## Locating a desired mean nearest-neighbour distance among crystals of space group R3m

This search covered 10 crystals of space group R3m and sought a mean nearest-neighbour distance of 2.1860 Å, within 0.0200 Å. Each candidate was calculated individually with LDA using CP2K 2026.2. For all candidates, the mean atomic mass was available beforehand and is listed below.

```
candidate   mean atomic mass (u)
Ga3In2As5                   81.3
Sc2AlIn2N5                  41.7
As2Te2S                     87.4
GaCdBiTe                   129.7
ScAlN2                      25.0
AlIn3Sb3N                   93.8
SiPbAsP                     85.3
ZnAlAsSe                    61.6
AlSbTe2Se                   96.6
InSbTeSe2                  104.4
```

For crystals of space group R3m, earlier results indicated that the mean nearest-neighbour distance was mostly larger when the mean atomic mass was higher. The choice of candidates followed this trend.

1. The first candidate was AlSbTe2Se, with a calculated mean nearest-neighbour distance of 2.7975 Å.
2. This result was too high, so a crystal with a lower mean atomic mass was taken next: ScAlN2, with 25.0 u, gave 1.9308 Å.
3. A linear estimate based on the last two results gave a mean atomic mass of about 46.1 u. The candidate Sc2AlIn2N5, with 41.7 u, was closest and resulted in 2.1921 Å.

The result met the target of 2.1860 Å within the tolerance, and this crystal was taken as the one sought.